## Finding the right strain along [100] under uniaxial stress for a chosen volume per atom in NiIrCl6 (C2)

We set out to find which strain along [100] under uniaxial stress gives NiIrCl6 (C2) a volume per atom of 21.246 Å³, within 0.020 Å³, by calculating with PBE+D3(BJ) in GPAW 26.7.0. Any answer has to come from a short list, since runs are available at -4.5, -3, -1.5 and 0 % and nowhere in between.

The opening run is made at -4.5 % and returns 21.077 Å³. At this point the value is too low. It is well established that stretching a crystal usually gives it more volume, so -1.5 % is the sensible next step. It gives 21.400 Å³. A straight line through the last two runs reaches the target at about -2.9 %. The nearest available setting is -3 %, which gives 21.234 Å³. Close enough to the target of 21.246 Å³, that result ends the search.

Below, the runs are listed one by one, in the same order as they were performed.

```
strain (%)  volume per atom (Å³)
-4.5                      21.077
-1.5                      21.400
-3                        21.234
```